Calculations with MACE-MPA-0 in MACE 0.3.16 determine which biaxial strain in the (001) plane brings the density of CaBrCl (P2/m) to 2.744 g/cm³, within 0.005 g/cm³. Only the settings -2.4, -1.2, 0, +1.2 and +2.4 % are accessible to the calculations.

Run 1 is made at +2.4 %. Result: 2.678 g/cm³. So far the result is too low. It is known that stretching a crystal usually lowers its density. The next setting is therefore 0 %, and it yields 2.714 g/cm³. A straight line through the last two runs reaches the target at about -2.0 %. The nearest available setting is -2.4 %, which gives 2.775 g/cm³. Fitting a straight line to the last two results puts the target near -1.2 %. The run is made at -1.2 %, the nearest available setting, and gives 2.744 g/cm³. With this result inside the tolerance of the target, the search is complete.